## Screening of crystals that contain nitrogen by minimum direct gap

This section searches 14 crystals that contain nitrogen for a minimum direct gap of 4.5 eV, with a tolerance of 0.2 eV. Each candidate is calculated in turn with PBEsol using the unnamed plane-wave code.

For each candidate, the shortest interatomic distance is known from earlier calculations and is given below.

```
candidate	structure	shortest distance (Å)
YN	rock salt	2.428
GaN	wurtzite	1.946
AlN	wurtzite	1.891
BN	wurtzite	1.559
LaN	zinc blende	2.402
Mg2NbN3	C2/c	1.915
LaWN3	R3c	1.897
Cu3N	Pm-3m	1.882
RbVN2	I-42d	1.788
GaN	zinc blende	1.948
Li3N	P6/mmm	1.922
SrHfN2	R-3m	2.245
BN	P6_3/mmc	1.444
Si3N4	P6_3/m	1.733
```

Among crystals that contain nitrogen, a larger shortest interatomic distance mostly goes with a smaller value of minimum direct gap, according to earlier results. The search makes use of this. The search starts with GaN (zinc blende), whose minimum direct gap comes out as 1.7 eV. Because the result is too low, BN (P6_3/mmc) is calculated next. Its shortest interatomic distance of 1.444 Å is smaller, and it yields 4.5 eV. This crystal fulfils the condition, which concludes the search.